The biaxial strain in the (001) plane at which the volume per atom of W3MoO12 (I4mm) reaches 14.00 Å³, within 0.01 Å³, is sought by calculations with PET-OMAD-S in UPET 0.3.1. Calculations are available for -0.5, 0, +0.5 and +1 % only.

A first run at 0 % gives 13.92 Å³.

It is known that stretching a crystal usually gives it more volume. As the current value is too low, +0.5 % is run next and gives 14.00 Å³. With this, the tolerance is satisfied. In total, two runs were made.